Which share of Si replaced by Bi gives Si4GeSn3 (P2) a lattice parameter c of 6.005 Å, within 0.020 Å? Each run is a PET-OMAD-S calculation in UPET. Runs are limited to 0, 6.25, 12.5 and 25 %.

First run at 25 %: 6.190 Å.

First run at an extreme setting: the value is too high. All remaining settings lie on one side of it. Next is 12.5 %, with a result of 6.002 Å.

This is within the tolerance, so the search ends.